## Finding the pressure that gives MoSeS (R3m) a chosen change in volume per atom

We look for the pressure that gives MoSeS (R3m) a change in volume per atom of -5.983 %, within 0.200 %, using PBE+D3(BJ) calculations in GPAW 26.7.0. The available runs cover 1, 2, 3 and 4 GPa and nothing in between.

We start at 3 GPa and obtain -4.688 %. The value is above the target. One point gives no direction, so we try 1 GPa next and get -1.835 %. Drawing a straight line through the last two points puts the target near 3.9 GPa. The closest setting we can use is 4 GPa, and it yields -5.864 %. The value meets the target of -5.983 % within the tolerance. The search is complete after three runs.